**Matching a wanted Debye temperature among crystals that contain indium**

Which of 9 crystals that contain indium has a Debye temperature of 677.25 K, within 20.00 K? We calculate the Debye temperature for one candidate at a time, with PW91 in SIESTA 5.4.2. The table below gives the mean atomic mass of each candidate, which is known in advance.

```
candidate	structure	mean atomic mass (u)
Sc2InN3	I4/mmm	41
YAlIn2N4	Cmmm	50
Sc2InN3	P-3m1	41
AlIn2SbP2	I-4m2	73
ScIn3	Cu3Au type	97
In2SbP	R3m	96
TaInO2	P-6m2	82
AlInBi2	Amm2	140
InP	zinc blende	73
```

The choice follows a trend seen in earlier results for crystals that contain indium. In these crystals, the Debye temperature mostly falls as the mean atomic mass rises. A higher mean atomic mass usually means a lower Debye temperature.

First up is AlInBi2, with a Debye temperature of 176.82 K. The result is below the target. We turn to a crystal with a lower mean atomic mass: YAlIn2N4, at 50 u. Its result is 523.52 K. To bring the value up, we need a lower mean atomic mass. Sc2InN3 (I4/mmm) has 41 u and gives 671.95 K. This is the crystal the search was looking for.